**Selecting a crystal by minimum direct gap from crystals of space group Pnma that contain oxygen**

I searched 11 crystals of space group Pnma that contain oxygen for a minimum direct gap of 4.90 eV within 0.20 eV. The minimum direct gap of each candidate was computed individually with r2SCAN in the unnamed code. Earlier calculations provide the following values of the formation energy for the candidates.

| candidate | formation energy (eV/atom) |
|---|---|
| Ag2HIO | −0.47 |
| LiTaO3 | −2.84 |
| HfSO5 | −2.43 |
| Al2GeO4F2 | −3.04 |
| SnSO5 | −1.40 |
| SnTeO5 | −1.03 |
| YTa3O9 | −3.30 |
| Na3PO4 | −2.35 |
| SnSeO5 | −0.94 |
| MgSiO3 | −2.87 |
| Lu3NbO7 | −3.58 |

Earlier results for crystals of space group Pnma that contain oxygen show that those with a higher formation energy mostly have a smaller minimum direct gap, and I used this to guide the choice.

A first calculation for Al2GeO4F2 gave 5.23 eV.

To bring the value down, I chose MgSiO3, whose formation energy is higher at −2.87 eV/atom. Its result was 6.98 eV.

Against expectation, MgSiO3 moved the value away from the target, and the formation energy is therefore not the whole story. As the result was above the target, the next candidate needed a higher formation energy. SnSO5, with −1.40 eV/atom, gave 1.53 eV.

From the last two results, a linear estimate pointed to a formation energy of about −2.31 eV/atom. Among the remaining candidates, Na3PO4 was closest, with −2.35 eV/atom, and its result was 4.51 eV.

A straight line through the last two results put the target at a formation energy of about −2.47 eV/atom. Of the remaining candidates, HfSO5 came nearest (−2.43 eV/atom) and gave 4.82 eV.

With this result inside the tolerance, this crystal is the one sought, found after five runs.